For 10 crystals of space group P4/mmm, the question is which one reaches a formation energy of −3.4187 eV/atom within 0.1000 eV/atom. One candidate after another is calculated with r2SCAN, using GPAW 26.7.0.

Values of the mean nearest-neighbour distance, taken from earlier calculations, are shown for every candidate in the table.

```
candidate  mean nearest-neighbour distance (Å)
Ca2ZrTiO6                                 2.13
ZnSnSeS                                   2.76
Cd2TeSe                                   2.94
LaTiSeO2                                  2.29
SnPb                                      3.10
Mn2CoPt                                   2.55
HfTiPb2O6                                 2.15
ZrRuPb2O6                                 2.16
Al4CuPt                                   2.53
ZrHfO4                                    2.19
```

Earlier results for crystals of space group P4/mmm show that those with a larger mean nearest-neighbour distance mostly have a higher formation energy, and this guides the choice.

As a starting point, Mn2CoPt is calculated, giving a formation energy of −0.4172 eV/atom. Because the last result is too high, Ca2ZrTiO6 is chosen next for its smaller mean nearest-neighbour distance, 2.13 Å. It yields −3.3697 eV/atom. This crystal is therefore the one sought, and the search ends.